## Selecting from crystals of space group Pm-3m that contain phosphorus by lattice parameter a

The search covers 10 crystals of space group Pm-3m that contain phosphorus. Sought: a lattice parameter a of 6.02 Å within 0.03 Å, calculated with PBEsol in Quantum ESPRESSO 7.5, one candidate per run. The mean atomic mass is already known for each candidate:

| candidate | mean atomic mass (u) |
|---|---|
| La4AsP3 | 90.4 |
| Sr3PCl3 | 57.2 |
| Ca3PCl3 | 36.8 |
| Ca3PF3 | 29.7 |
| Mg3PCl3 | 30.0 |
| La4P3Se | 90.9 |
| Ca3PH3 | 22.0 |
| La4PSe3 | 102.9 |
| La4As3P | 101.4 |
| Al3InP4 | 40.0 |

Guide for the search: in crystals of space group Pm-3m that contain phosphorus, earlier results pair a higher mean atomic mass mostly with a larger lattice parameter a.

The first candidate, Ca3PCl3, gives 5.62 Å.

A higher mean atomic mass should raise the result. Candidate Sr3PCl3 (57.2 u) gives 5.95 Å.

Since the value is below the target, La4AsP3 follows, with its higher mean atomic mass of 90.4 u. It gives 6.01 Å.

This crystal meets the target within tolerance, found after three runs. End of search.